The mean nearest-neighbour distance of Al2CuAg (P4mm) is to be brought to 2.697 Å, within 0.002 Å, by adjusting the thickness of a film with (110) faces. Each setting is calculated with EAM using LAMMPS. Calculations are available only at the following settings: 4, 6, 7.9 and 9.9 Å.

A first calculation at 6 Å gives 2.687 Å. The value is too low. As a single run gives no direction, a second is made at 4 Å, giving 2.671 Å.

The change was in the wrong direction. Going to the other side, to 7.9 Å, gives 2.696 Å. The run at 7.9 Å gives 2.696 Å, which lies within the tolerance. The search ends here, after three runs.